Matching a target density within crystals of space group P3m1 that contain phosphorus

I look for a density of 5.23 g/cm³, within 0.09 g/cm³, among 12 crystals of space group P3m1 that contain phosphorus. Each candidate is calculated separately with PBE+D3 in CP2K.

The mean atomic mass is known in advance for all candidates:

| candidate | mean atomic mass (u) |
|---|---|
| ZnPbAsP | 94.6 |
| ZnSiAsP | 49.8 |
| Ga3AsP2 | 57.7 |
| In3AsP2 | 80.2 |
| AlInAsP | 61.9 |
| AlInSbP | 73.6 |
| AlGaBP3 | 33.4 |
| Ga3As2P | 65.0 |
| In3As2P | 87.5 |
| Al3As2P | 43.6 |
| In2PN | 68.7 |
| GaIn2P3 | 65.4 |

Among crystals of space group P3m1 that contain phosphorus, a higher mean atomic mass has mostly gone with a higher density in earlier results. This guides my choice.

The first calculation, for AlInSbP, gives 4.43 g/cm³. Too low a result was obtained, and the next candidate, ZnPbAsP, was picked for its higher mean atomic mass of 94.6 u. Its result is 6.19 g/cm³. Linear estimate: the target lies near a mean atomic mass of 83.1 u. The closest remaining candidate is In3AsP2 (80.2 u), which gives 4.91 g/cm³. A linear estimate gives a mean atomic mass of about 83.8 u. Among the remaining candidates, In3As2P is closest with 87.5 u. It gives 5.17 g/cm³. This crystal meets the target. Done after four runs.